### Finding the pressure that gives Cd2Bi (P6_3/mmc) a chosen lattice parameter a

At which pressure does the lattice parameter a of Cd2Bi (P6_3/mmc) reach 5.2701 Å, within 0.0100 Å? Calculations with PBE in Quantum ESPRESSO 7.5 answer this. The search is limited to the settings 0, 1.5, 3 and 6 GPa, since runs are possible there and nowhere else.

A first run at 1.5 GPa gives 5.4250 Å. So far the result is too high. It is known that pressure usually shortens the lattice parameters. This points to 3 GPa as the next setting, which gives 5.3683 Å.

By a linear estimate from the last two runs, the target lies at about 5.6 GPa. The next run uses the nearest setting, 6 GPa, and gives 5.2747 Å. That meets the target within the tolerance, so the search finishes with three runs.